The minimum direct gap of Li2TiPbO4 (I-4m2) was to be brought to 1.28 eV, within 0.01 eV, by choosing the pressure. Each run used LDA+U in SIESTA. Runs were possible only at 0, 2, 4 and 6 GPa.

The first run, at 2 GPa, gave 1.25 eV. The value was below the target. With a single run the direction was unknown, so a second run followed at 0 GPa, giving 1.28 eV. As this lay within the tolerance, the search stopped here, having used two runs.